This entry looks for a density of 12.2 g/cm³, to within 0.3 g/cm³, among 9 crystals that contain ruthenium, calculating one candidate at a time with LDA in SIESTA 5.4.2.

Below, each candidate with its mean atomic mass, which is known beforehand.

```
candidate         mean atomic mass (u)
NiRu3 (Pmm2)                        90
Ta2RuW (Heusler)                   162
IrRu5WMo (Amm2)                    122
ScRu (CsCl type)                    73
Ru3Mo (P-6m2)                      100
IrRu3Se8 (R-3)                      94
Ru3W (Pmmm)                        122
NiRuSi4 (C2/m)                      45
RuO2 (Pa-3)                         44
```

Guiding the choice: in earlier results for crystals that contain ruthenium, those with a higher mean atomic mass mostly had a higher density. The search starts with NiRuSi4, whose density comes out at 5.6 g/cm³. Since this falls short, a candidate with a higher mean atomic mass is chosen: IrRu5WMo (122 u), which returns 14.8 g/cm³. The linear estimate from the last two results is a mean atomic mass of about 100 u. Of the crystals left, Ru3Mo, at 100 u, is nearest, and it gives 12.1 g/cm³. This is the crystal we were looking for, so the search stops here.